Selecting from yttrium-doped crystals by change in volume per atom

The question is which of 13 yttrium-doped crystals has a change in volume per atom of 5.721 %. A tolerance of 0.300 % is allowed. Each candidate is calculated one at a time with r2SCAN in the unnamed code.

The distance to the site's neighbours of every candidate is known from earlier calculations. It is shown below.

| candidate | crystal structure | defect | mean distance to neighbours (Å) |
|---|---|---|---|
| Ba3P4 | Fdd2 | Y-doped, cell of 28 atoms | 3.10 |
| InN | wurtzite | Y-doped, cell of 48 atoms | 2.24 |
| BaTiO3 | Amm2 | Y-doped, cell of 40 atoms | 2.75 |
| BaPd2As2 | I4/mmm | Y-doped, cell of 25 atoms | 3.39 |
| HfB2 | P6/mmm | Y-doped, cell of 54 atoms | 2.55 |
| SrSiO3 | cubic perovskite | Y-doped, cell of 40 atoms | 2.54 |
| ThSbTe | P4/nmm | Y-doped, cell of 24 atoms | 3.27 |
| BaSrHfTiO6 | F-43m | Y-doped, cell of 40 atoms | 2.73 |
| CaSO4 | Cmcm | Y-doped, cell of 48 atoms | 2.49 |
| Mg2Zn3O5 | R-3m | Y-doped, cell of 40 atoms | 2.21 |
| InP | zinc blende | Y-doped, cell of 32 atoms | 2.69 |
| VO2 | P4_2/mnm | Y-doped, cell of 24 atoms | 2.20 |
| LaTe | rock salt | Y-doped, cell of 32 atoms | 3.15 |

For yttrium-doped crystals, distances to the site's neighbours and changes in volume per atom mostly move in opposite directions in earlier results. So a larger distance to the site's neighbours points to a smaller change in volume per atom. The choice follows this rule.

We start with Y-doped BaPd2As2. The result is −2.842 %. This is too low. So a crystal with a smaller distance to the site's neighbours comes next. That is Y-doped Mg2Zn3O5, with a distance to the site's neighbours of 2.21 Å. It gives 4.719 %. The value is too low. We choose Y-doped VO2, whose distance to the site's neighbours is smaller, at 2.20 Å. It returns 5.809 %. This crystal is the one we were looking for. The search ends.